**Adjustment of strain along [010] under uniaxial stress to reach a specified volume per atom for TiAlW (Fmm2)**

The strain along [010] under uniaxial stress at which the volume per atom of TiAlW (Fmm2) reaches 15.88 Å³, within 0.01 Å³, is determined from PET-MAD-S 1.6 calculations performed with UPET. No settings other than -2.4, -1.6, -0.8 and 0 % were available for the calculations.

The search is started at 0 %, where 15.94 Å³ is obtained.

Because stretching a crystal usually gives it more volume and the current value was too high, -1.6 % was chosen for the next run, giving 15.83 Å³.

From a straight line through the two most recent results, the target is expected at about -0.87 %. At -0.8 %, the nearest available setting, 15.88 Å³ is obtained.

This result is within the tolerance, so the search was concluded.